The question considered here is which biaxial strain in the (001) plane brings the volume per atom of AlCoNi (half-Heusler) to 13.766 Å³, to within 0.008 Å³. It is answered by calculations in VASP with PBE. Runs were possible at -2.25, -1.5, -0.75 and 0 % only, and the discussion below is confined to these settings.

As a starting point, the calculation at -2.25 % gives 13.604 Å³. At -1.5 %, the calculation gives 13.651 Å³. This setting was selected because the preceding value was too low and because stretching a crystal usually gives it more volume. A linear estimate based on the last two runs places the target near +0.34 %. The closest setting that can be used is 0 %, and there the result is 13.771 Å³. With this result, the target of 13.766 Å³ is met within the tolerance, and the search concludes after three runs.